Using PBEsol in GPAW 26.7.0, we look for the biaxial strain in the (001) plane that brings the band gap of Al2CdSe4 (I-4) to 2.029 eV, allowing a tolerance of 0.005 eV. It should be kept in mind that the calculations were restricted to 0, +0.8, +1.6 and +2.4 %.

A first calculation at +0.8 % gives a value of 2.011 eV.

As the result is too low and the direction of change is not yet known, a second calculation at 0 % follows, giving 2.030 eV. This meets the target of 2.029 eV within the tolerance, which concludes the search after two runs.